Using RPBE+D3 in GPAW, the effective hole mass is calculated for one candidate after another, in order to find which of 9 crystals that contain aluminium reaches 1.2 mₑ within 0.1 mₑ. All calculations use crystal structures that had previously been relaxed with PBE.

For each candidate, the band gap has already been calculated. The values are as follows.

```
candidate          band gap (eV)
LaLuAl2O6 (I-42m)            4.0
AlGa2P3 (P6_3mc)             1.5
AlGa3O6 (Cm)                 2.5
AlGa2As3 (P6_3mc)            0.7
AlGaInP3 (P3m1)              1.1
Al2AsP (Cm)                  1.5
AlGa2N3 (P6_3mc)             2.4
AlIn5P6 (P3m1)               0.8
Al5GaN6 (P31m)               3.7
```

The choice is guided by earlier results for crystals that contain aluminium: where the band gap is larger, the effective hole mass is mostly larger as well.

The first candidate is Al5GaN6, whose effective hole mass comes out as 0.7 mₑ. The value is too low. Taking LaLuAl2O6 next, whose band gap is 4.0 eV and thus larger, gives 1.1 mₑ. The search is thus complete: this crystal meets the requirement within the tolerance.